Calculations with HSE06@PBE in GPAW are used to find which of 11 crystals that contain gallium has a band gap of 3.430 eV to within 0.100 eV, treating one candidate at a time. The underlying structures are those obtained from an earlier relaxation with PBEsol. Values of mean atomic mass, already available for each candidate, are as follows.

```
candidate	mean atomic mass (u)
AlGa2InAs3P (Pm)	67
Y2AlGaN4 (Cm)	41
AlGa2In3P6 (C2)	58
GaAsO4 (P3_121)	35
MgGa3InCdO8 (R3m)	42
AlGa5N6 (P31m)	38
LiHf2GaO6 (Pmm2)	53
GaAgO2 (P6_3/mmc)	52
GaTlTeSe (P4/mbm)	120
Li3GaIn2O6 (C2/m)	35
NaGaSe2 (I4/mcm)	63
```

For crystals that contain gallium, the band gap is mostly smaller where the mean atomic mass is higher, according to earlier results. This relation informs the selection.

The first candidate is LiHf2GaO6, with a calculated band gap of 3.081 eV. This is below the target, so a crystal with a lower mean atomic mass is taken next. The choice is MgGa3InCdO8, whose mean atomic mass is 42 u, and it gives 3.490 eV. This crystal is therefore the one sought, and the search ends here.